We determine the share of Si replaced by Sn at which SiGe (wurtzite) has a mean nearest-neighbour distance of 2.55 Å. The tolerance is 0.01 Å. Calculations use PET-MAD-S 1.6 as implemented in UPET 0.3.1. Calculations are available only at 0, 33.3, 66.7, 83.3 and 100 %.

At 100 %, the first calculation yields 2.66 Å. At the edge of the available range, the first setting gives a value above the target. The search is thus restricted to one side. Setting 83.3 % is tried next and yields 2.55 Å. It matches 2.55 Å within the tolerance. The search ends after two runs.